# Matching a target electron affinity within a set of films that contain fluorine

We want to find, among 8 films that contain fluorine, one with an electron affinity of 1.795 eV (within 0.200 eV). Each candidate is calculated in turn using r2SCAN in GPAW 26.7.0. Before these calculations, the structures had been relaxed with a different method, PBEsol.

The table below lists the band gap of each candidate, as known from earlier calculations.

```
candidate       crystal structure                              film  band gap (eV)
K2AgF3(110)                     –           11 Å, Ag at the surface            2.5
Cs2PdF6(110)                Fm-3m                             9.5 Å            2.6
ZnCdF4(100)                  Cmmm                            13.9 Å            3.1
K2NaF3(110)                     –           11 Å, Na at the surface            5.5
Li2HfF6(10-10)              P-31m                             4.3 Å            8.3
Sn2IF3(110)                  Cmcm                             8.1 Å            3.1
Si4F(111)                       –  13 Å, H-capped, F at the surface            1.0
PbF2(111)                fluorite                             6.8 Å            4.8
```

Earlier results for films that contain fluorine suggest that a larger band gap usually goes with a smaller electron affinity, and we use that to guide the choice. The first candidate, Si4F(111), gives 5.722 eV. Since the result is too high, I moved to a crystal with a larger band gap, namely K2NaF3(110) (5.5 eV), which gives 1.137 eV. Fitting a straight line to the last two results suggests a band gap of about 4.9 eV. Among the remaining candidates, PbF2(111) (4.8 eV) is nearest, and it gives 1.843 eV. With this result the crystal counts as a match for 1.795 eV, and no further candidates need to be checked.